Question: at which strain along [111] under uniaxial stress does the uniaxial stress of InAs (zinc blende) reach 1.38 GPa, within 0.10 GPa? Calculations with LDA in VASP 6.6.1 are used to answer it. Runs are available only at -1.5, -0.75, +0.75 and +1.5 %.

A first calculation at −1.5 % returns −1.34 GPa. At this stage the value is too low. Given that more stretching needs more tensile stress, +0.75 % is the setting to try. It returns 0.67 GPa. On a linear estimate the target lies at about +1.54 %. Running at the nearest available setting, +1.5 %, yields 1.38 GPa. That is within tolerance of the target, so the search stops here.

Each run discussed so far appears in the following table, listed in the order it was made.

```
strain (%)  uniaxial stress (GPa)
−1.5                        −1.34
0.75                         0.67
1.5                          1.38
```